The task: find, among 9 films that contain manganese, a crystal whose electron affinity is 5.65 eV, within 0.05 eV. Each candidate gets its own PBEsol calculation in VASP 6.6.1. Earlier calculations give the mean nearest-neighbour distance of each candidate:

```
candidate       crystal structure                     film  mean nearest-neighbour distance (Å)
KMnCuS2(100)                I-4m2                    7.8 Å                                2.480
MnWO4(001)                   P2/c                   10.0 Å                                1.862
MnTe(11-20)              wurtzite                    4.4 Å                                2.659
NbMnO4(100)                 I-4m2                    3.9 Å                                1.853
MnZnTe2(11-20)                R3m                    4.3 Å                                2.584
Sr3Mn2O5(001)                   –  13 Å, Mn at the surface                                2.268
MnCdTe2(11-20)               P3m1                    6.8 Å                                2.686
MnSbS2Br(010)                C2/m                    3.8 Å                                2.439
MnO2(001)                  rutile                    5.7 Å                                1.773
```

Earlier results on films that contain manganese point to a trend: where the mean nearest-neighbour distance is larger, the electron affinity is mostly smaller. This trend guides the choice.

The first candidate is MnTe(11-20). It gives 4.43 eV.

We need a higher value, so we choose MnWO4(001), with a smaller mean nearest-neighbour distance of 1.862 Å. Its result is 4.45 eV.

The result falls short, so we pick MnO2(001), whose mean nearest-neighbour distance is smaller at 1.773 Å. We obtain 5.62 eV.

That value matches the target, 5.65 eV, and the search ends after three runs.